The search covers 9 crystals that contain selenium. Volume per atom is calculated successively with PET-OMat-S in UPET until a value within 0.4 Å³ of 20.9 Å³ is found. Mean atomic mass is already known for each candidate:

```
candidate   structure  mean atomic mass (u)
Zn2SeS         P6_3mc                    60
LiVSeS             Cm                    42
Zn5Te3Se2         R3m                    87
Be2SeS          P-4m2                    32
MgPb2Se3        P-3m1                   113
Pb8Te4SeS3       R-3m                   146
Al2SeS         Pmn2_1                    41
MgCd3SeS3         R3m                    67
Mg3Hg3SeS5       P3m1                    76
```

For crystals that contain selenium, earlier results indicate that the volume per atom is mostly larger where the mean atomic mass is higher. Candidates are selected accordingly.

The search starts with Be2SeS, which gives 15.9 Å³. The result falls short of the target. The next choice, MgCd3SeS3, has a higher mean atomic mass of 67 u and gives 26.3 Å³. Fitting a straight line to the last two points gives a mean atomic mass of about 49 u. LiVSeS, at 42 u, is the nearest match left. It yields 16.3 Å³. A straight line through the last two results puts the target at a mean atomic mass of about 53 u. Of the candidates left, Zn2SeS comes nearest, at 60 u, and it gives 21.9 Å³. No untried candidate has a mean atomic mass in the interval from 42 u to 60 u, which is where the results so far and the search rule place the wanted crystal. The search therefore ended without finding it. The closest result was 21.9 Å³, obtained for Zn2SeS.